MACE-MPA-0 calculations in MACE are used to identify, among 12 crystals that contain zinc, a crystal whose longitudinal speed of sound equals 5.62 km/s within 0.09 km/s. One candidate is calculated at a time. The table below lists the previously known mean atomic mass of each candidate.

| candidate | structure | mean atomic mass (u) |
|---|---|---|
| MgTaZnRe | F-43m | 114.2 |
| Zn2AlCu5 | I4/mmm | 59.4 |
| ScZnInO4 | R3m | 41.3 |
| YZnAlPd | F-43m | 71.9 |
| MgZnSe2 | P6_3mc | 61.9 |
| MgZn2CdO4 | P3m1 | 41.4 |
| Mg2Zn2CdSe5 | R3m | 68.7 |
| ZnGeSn2O6 | R3 | 47.1 |
| ZnPtO2 | R-3m | 73.1 |
| Y3Zn2Cu | P4/mmm | 76.8 |
| ZnCoTe2 | P-4m2 | 94.9 |
| CaZn10Cd | P6/mmm | 67.2 |

Candidates are selected on the basis that, for crystals that contain zinc, earlier results mostly link a higher mean atomic mass with a lower longitudinal speed of sound.

Calculation of the first candidate, ZnCoTe2, gives 3.44 km/s. A lower mean atomic mass is sought next because the value is too low, and ScZnInO4, with a mean atomic mass of 41.3 u, gives 6.20 km/s. The target is estimated at a mean atomic mass of about 52.6 u by a straight line through the last two points, and ZnGeSn2O6, with 47.1 u, is the closest remaining choice. It gives 5.63 km/s. With this value, the target of 5.62 km/s is reached, and this crystal was taken as the answer after three runs.